The question is which of 11 crystals with the zinc-blende structure has a volume per atom of 18.4 Å³ within 0.7 Å³. To answer it, we calculate the volume per atom with MACE-MPA-0 in MACE 0.3.16, taking the candidates one by one.

To steer the search we use the mean atomic mass, which is already known for every candidate, as shown in the table below.

\begin{tabular}{lr}
\hline
candidate & mean atomic mass (u) \\
\hline
ZnSe & 72.18 \\
HgSe & 139.78 \\
CdSe & 95.69 \\
InN & 64.41 \\
SiSn & 73.40 \\
GePb & 139.91 \\
WP & 107.41 \\
ScAs & 59.94 \\
CuS & 47.80 \\
WN & 98.92 \\
BeS & 20.54 \\
\hline
\end{tabular}

Our choice is guided by earlier results for crystals with the zinc-blende structure, in which a higher mean atomic mass mostly went along with a larger volume per atom. We start with BeS, whose volume per atom comes out as 14.4 Å³. To raise the result, a candidate with a higher mean atomic mass is selected: ScAs (59.94 u), giving 29.1 Å³. This is too high, so a crystal with a lower mean atomic mass is chosen next: CuS, with a mean atomic mass of 47.80 u. It gives 18.0 Å³. With this result inside the tolerance, we have found the crystal we were looking for.